### Screening crystals that contain oxygen by minimum direct gap

Among 13 crystals that contain oxygen, one with a minimum direct gap of 1.25 eV is sought, within 0.10 eV. The candidates are calculated one by one with PBE+D3(BJ) in SIESTA 5.4.2. Geometries were taken from a PBE relaxation done beforehand. The mean atomic mass is already known for each candidate. It is listed below.

<table>
<tr><th>candidate</th><th>structure</th><th>mean atomic mass (u)</th></tr>
<tr><td>Mg2ZnCdO4</td><td>R3m</td><td>36.3</td></tr>
<tr><td>SiO2</td><td>P4_12_12</td><td>20.0</td></tr>
<tr><td>MgZn2O3</td><td>Cmc2_1</td><td>33.8</td></tr>
<tr><td>Sr4P2O</td><td>I4/mmm</td><td>61.2</td></tr>
<tr><td>AlGaIn2O6</td><td>R3</td><td>42.2</td></tr>
<tr><td>Na2BiSbO6</td><td>R3</td><td>47.3</td></tr>
<tr><td>Ba2In2O5</td><td>Ima2</td><td>64.9</td></tr>
<tr><td>MgAlInO4</td><td>R3m</td><td>32.9</td></tr>
<tr><td>SiGeO4</td><td>P2_1</td><td>27.5</td></tr>
<tr><td>SnSiO4</td><td>I4_1md</td><td>35.1</td></tr>
<tr><td>AlGaCu2O4</td><td>P-3m1</td><td>36.0</td></tr>
<tr><td>SnSiO4</td><td>Pmmm</td><td>35.1</td></tr>
<tr><td>Mg3ZnO4</td><td>P4/mmm</td><td>25.3</td></tr>
</table>

Among crystals that contain oxygen, a higher mean atomic mass usually goes with a smaller minimum direct gap. The search uses this to pick the next candidate. First, SiGeO4 is calculated. It gives 4.41 eV. This is too high. So a crystal with a higher mean atomic mass is next: Sr4P2O, with 61.2 u. It gives 1.34 eV. The search is complete after two runs. This crystal meets the target.